Target: an elastic constant C11 of 46.8 GPa, within 4.0 GPa, among 9 crystals that contain indium. Calculations are BEEF-vdW in VASP, one candidate per run. Listing the formation energy of each candidate, taken from calculations done before:

```
candidate      structure  formation energy (eV/atom)
Y3InO              Pm-3m                     -1.4408
CuInS2             P-4m2                     -0.5368
Ba3InO             Pm-3m                     -1.2891
AlGaIn2Sb4         P-4m2                     -0.1158
InFeCo2          Heusler                      0.0710
In2Rh             P4/mmm                     -0.2742
In2Rh       antifluorite                     -0.2645
In2Co             P4/mmm                      0.0769
InAgS2             I-42d                     -0.4841
```

Among crystals that contain indium, a higher formation energy has mostly gone with a higher elastic constant C11 in earlier results, so I let that guide the choice. Candidate 1 is In2Rh (antifluorite). Result: 117.8 GPa. That is too high, so next is a crystal with a lower formation energy: Ba3InO, at -1.2891 eV/atom. It gives 46.8 GPa. Good enough: this crystal meets the target, and it took two runs.